This section determines, by PET-OMat-S calculations in UPET, the biaxial strain in the (0001) plane that brings the density of Co2Cu2Ag (R-3m) to 9.060 g/cm³ with a tolerance of 0.020 g/cm³. It should be borne in mind that the workflow permits runs at -1.2, 0, +1.2 and +2.4 % alone.

At 0 %, the starting point, the result is 9.195 g/cm³.

The value so far is too high. Since stretching a crystal usually lowers its density, the next setting lies on the side this indicates, and +1.2 % gives 9.060 g/cm³.

The target is reached to within tolerance, and the search ends.